## Setting the mean nearest-neighbour distance of Mg3Zn3Cd2S8 (Cmm2) through the choice of share of Zn replaced by Be

We want the share of Zn replaced by Be at which Mg3Zn3Cd2S8 (Cmm2) has a mean nearest-neighbour distance of 2.311 Å, to within 0.005 Å. The runs use PET-OMat-S in UPET 0.3.1. The available settings are 0, 33.3, 66.7 and 100 %. There are no runs at any other setting.

At 33.3 %, the result is 2.354 Å.

Too high, and one run alone gives no direction. At 66.7 % the result is 2.310 Å.

Inside the tolerance. The search finishes after two runs.